The question here is which of 12 films with (100) faces has an ionisation energy of 7.19 eV to within 0.20 eV. We calculate the ionisation energy candidate by candidate with HSEsol, using the unnamed code. All structures were taken from an earlier relaxation with PBEsol.

We start from the band gap values of the candidates, which earlier calculations have already provided.

```json
[
  {"candidate": "YSc2In2N5(100)", "crystal structure": "C2/m", "film": "18.7 Å", "band gap (eV)": 0.2},
  {"candidate": "Ba6Sn3Pb3Se4O14(100)", "crystal structure": "–", "film": "9 Å, Se at the surface", "band gap (eV)": 0.6},
  {"candidate": "Zn5Se2S3(100)", "crystal structure": "C2", "film": "17.3 Å", "band gap (eV)": 2.3},
  {"candidate": "Al2GaInN4(100)", "crystal structure": "I-4", "film": "4.6 Å", "band gap (eV)": 1.6},
  {"candidate": "BaScIO2(100)", "crystal structure": "Cmcm", "film": "12.1 Å", "band gap (eV)": 2.9},
  {"candidate": "Ba6Sn3Pb3S4O14(100)", "crystal structure": "–", "film": "9 Å, S at the surface", "band gap (eV)": 1.0},
  {"candidate": "YSc2InN4(100)", "crystal structure": "I-4m2", "film": "11.6 Å", "band gap (eV)": 1.9},
  {"candidate": "TiO2(100)", "crystal structure": "P2_1/c", "film": "9.4 Å", "band gap (eV)": 3.8},
  {"candidate": "MgZn3O4(100)", "crystal structure": "–", "film": "11 Å, Mg at the surface", "band gap (eV)": 3.0},
  {"candidate": "SiGeN2O(100)", "crystal structure": "P2_1", "film": "4.8 Å", "band gap (eV)": 4.2},
  {"candidate": "SnSiO4(100)", "crystal structure": "I-4", "film": "10.5 Å", "band gap (eV)": 4.3},
  {"candidate": "ZnO(100)", "crystal structure": "–", "film": "11 Å, Zn at the surface", "band gap (eV)": 2.6}
]
```

Among films with (100) faces, a larger band gap has mostly gone together with a higher ionisation energy in earlier results. This trend guides which candidate we try next.

1. The search starts with TiO2(100), which gives 8.70 eV.
2. To bring the result down, we pick a crystal with a smaller band gap, namely Zn5Se2S3(100) (2.3 eV), and obtain 6.36 eV.
3. From a linear estimate based on the last two results, the target corresponds to a band gap near 2.8 eV. The closest remaining candidate is BaScIO2(100) (2.9 eV), which yields 7.07 eV.

That result lies within the tolerance, which makes this crystal the one sought. The search took three runs in total.